We search 14 crystals of three elements for a density of 4.951 g/cm³ within 0.400 g/cm³, running WC in GPAW 26.7.0 for one candidate after another.

The candidates and their known mean atomic masses are listed here.

```
candidate  structure  mean atomic mass (u)
GaAlP2         P-4m2                  39.7
ZrCdCu2      Heusler                  82.7
GaPt2W       Heusler                 160.9
KNaTe           Pnma                  63.2
TiSi3C4         Amm2                  22.5
CsZn4P3       P4/mmm                  60.9
AlInAs2       P4/mmm                  72.9
HfWB            P3m1                 124.4
TlBiTe2         R-3m                 167.1
BaTiSe3         Amm2                  84.4
HfNbGe4         F222                  93.7
ZrSi5C6         P31m                  25.3
SrZn2As2       P-3m1                  73.6
ZrHfN2        P4/mmm                  74.4
```

For crystals of three elements, earlier results link a higher mean atomic mass to a higher density in most cases. This trend guides which candidate is tried next.

First, GaPt2W is calculated, giving a density of 17.317 g/cm³. The result is above the target. We move to a lower mean atomic mass and try GaAlP2 (39.7 u), which gives 3.206 g/cm³. Joining the last two results by a straight line gives a mean atomic mass of about 54.7 u. CsZn4P3, with 60.9 u, is nearest among those left and yields 4.887 g/cm³. This crystal matches the target of 4.951 g/cm³, and the search ends after three runs.